This entry finds the biaxial strain in its plane at which the film height of Hf6TeSeS10 (single layer) reaches 3.330 Å, within 0.005 Å. Calculations with PET-OMat-S in UPET supply each value. Only the settings 0, +1, +2 and +3 % are available for this search.

The initial setting is 0 %, and the result is 3.404 Å. The first result, from a setting at the end of the range, lies above the target. The remaining settings all lie on one side, and the search picks +1 % from them. This run returns 3.369 Å. By a linear estimate from the last two runs, the target lies at about +2.1 %. At the nearest setting, +2 %, the result is 3.332 Å. This result is close enough to 3.330 Å, and the search ends after three runs.